### Looking through crystals of three elements for a given maximum zone-centre phonon frequency without LO shift

This entry searches 11 crystals of three elements for one with a maximum zone-centre phonon frequency without LO shift of 248.2 cm⁻¹, allowing 20.0 cm⁻¹. I calculate candidates in turn with LDA, using VASP 6.6.1.

The volume per atom of each candidate is known from earlier calculations and is listed below.

```
candidate,structure,volume per atom (Å³)
HfTiSi2,Pmmm,15.24
Mg2CdCu,Heusler,16.92
NaMg2Zn2,I4/mmm,20.55
TaAlO4,Cmmm,10.14
Mg2SeS,P3m1,23.61
NaInO2,R-3m,11.95
NaSbF4,R-3m,13.38
Zr3Ti3Hg2,R32,18.47
K2SiF6,Fm-3m,13.11
GePb2C,P3m1,24.37
NaMgP,P6_3mc,23.51
```

For crystals of three elements, earlier results suggest that a larger volume per atom mostly goes with a lower maximum zone-centre phonon frequency without LO shift, and the choice of candidates follows this. NaInO2 is calculated first and gives 488.3 cm⁻¹. Above target. The next choice is Zr3Ti3Hg2, with a larger volume per atom of 18.47 Å³, giving 292.6 cm⁻¹. A linear estimate from the last two results gives a volume per atom of about 19.95 Å³. The closest remaining candidate is NaMg2Zn2 (20.55 Å³). Its result is 236.2 cm⁻¹. With this, the crystal that meets the target of 248.2 cm⁻¹ is found, and the search ends.